**Target work function of SrAl4 (I4/mmm) and the corresponding thickness of a film with (100) faces**

A work function of 3.79 eV, within 0.01 eV, was sought for SrAl4 (I4/mmm) by varying the thickness of a film with (100) faces. All runs were performed with LDA in VASP. Prior to these calculations, the structures were relaxed with r2SCAN. Calculations can be performed only at the following settings: 6.6, 8.8, 11 and 13.2 Å.

Initially, a value of 4.06 eV was obtained at 6.6 Å. Since the first run, at the outermost setting, gave too high a value, only one direction was left open. Accordingly, 8.8 Å was examined next, and 3.88 eV was obtained. Continuing in the same direction, a run was made at 11 Å, which yielded 3.83 eV. The last step went in the right direction but not far enough, so the next run was made further on, at 13.2 Å. It gave 3.79 eV. The search was concluded at 13.2 Å, where 3.79 eV meets the target, after four runs.